Selecting from crystals of four elements by maximum zone-centre phonon frequency without LO shift

Given 14 crystals of four elements, we look for one whose maximum zone-centre phonon frequency without LO shift equals 431 cm⁻¹ within 30 cm⁻¹, calculating candidates one by one with PBEsol in VASP. The mean nearest-neighbour distance of each candidate is known from earlier calculations and is listed below.

| candidate | structure | mean nearest-neighbour distance (Å) |
|---|---|---|
| Ba2H3NO6 | P-62m | 1.3705 |
| MgGePN | P3m1 | 2.0167 |
| HfSi2GeO8 | Pmmm | 1.8368 |
| ZrHfSn2O6 | Fm-3m | 2.2208 |
| Al2InAs2P | P3m1 | 2.4570 |
| Mg2HfTiO6 | I4/m | 2.0056 |
| In6SbAs2P3 | P-4m2 | 2.5988 |
| AlIn2As2N | I-4m2 | 2.3412 |
| MnNiAuGe | F-43m | 2.6382 |
| K2Na2I2O | I4/mmm | 2.5870 |
| AlInCdO4 | R3m | 1.9973 |
| Ba2SrSeO6 | Fm-3m | 2.1008 |
| GaAuPdSb | P3m1 | 2.6593 |
| Sr2TiPbO6 | I4/m | 2.0987 |

The choice is guided by a trend seen in earlier results for crystals of four elements: a larger mean nearest-neighbour distance mostly comes with a lower maximum zone-centre phonon frequency without LO shift.

The first run concerns K2Na2I2O and gives 385 cm⁻¹.

The result falls short of the target. We therefore choose Al2InAs2P, whose mean nearest-neighbour distance is smaller (2.4570 Å), and obtain 413 cm⁻¹.

This crystal is the one sought, and the search ends.